At which biaxial strain in the (0001) plane does the band gap of W2SeS3 (P3m1) come to 0.82 eV, within 0.01 eV? We determine this with rSCAN in GPAW 26.7.0. For the structures, we rely on a prior relaxation with PBE+D3(BJ). The available settings are -1, -0.5, 0, +0.5 and +1 %, and no others.

Our first run uses 0 % and returns 0.92 eV.

To find the direction from a value that is too high, we add a run at +0.5 %, which yields 0.91 eV.

The last step goes the right way but not far enough, so we continue to +1 % and obtain 0.82 eV.

The result meets the target within the tolerance, and the search stops after three runs.